For 16 crystals that contain antimony, the question is which one has a longitudinal speed of sound of 3.71 km/s, give or take 0.09 km/s. The longitudinal speed of sound of each candidate is calculated in turn with SevenNet-l3i5 in SevenNet. From earlier calculations, the candidates have the following values of the mean nearest-neighbour distance.

\begin{tabular}{lr}
\hline
candidate & mean nearest-neighbour distance (Å) \\
\hline
Na2SrCdSb2 (Pmc2\_1) & 3.10 \\
AlGa2Sb3 (I-4m2) & 2.68 \\
B2SbN3 (Cmc2\_1) & 1.64 \\
InSb (wurtzite) & 2.87 \\
TaFeSb (half-Heusler) & 2.58 \\
AlGa3In2Sb3As3 (P1) & 2.59 \\
Ga4Sb2AsP (R3m) & 2.50 \\
TaAg2SbO6 (R-3) & 2.09 \\
K4Ag2SbAs (Amm2) & 3.06 \\
In2SbP (P-4m2) & 2.69 \\
HfCrSb2 (P-3m1) & 2.77 \\
TaNb3Ge4Sb2As2 (I4mm) & 2.72 \\
Pb2Sb3AsO12 (P312) & 2.03 \\
In3Sb2As (P3m1) & 2.78 \\
Fe3NiSb4 (P2/m) & 2.57 \\
Al2GaInSbP3 (P1) & 2.44 \\
\hline
\end{tabular}

The choice of candidates follows a pattern seen in earlier results for crystals that contain antimony: a larger mean nearest-neighbour distance mostly comes with a lower longitudinal speed of sound.

For Pb2Sb3AsO12, the first candidate, the result is 4.82 km/s. The result exceeds the target. Moving to a larger mean nearest-neighbour distance, the next candidate is Ga4Sb2AsP (2.50 Å), which gives 4.03 km/s. Drawing a straight line through the last two points, the target lies near a mean nearest-neighbour distance of 2.69 Å. The closest candidate left is In2SbP, at 2.69 Å, with a result of 3.75 km/s. For In2SbP, the result of 3.75 km/s meets the target. In total, three runs were needed.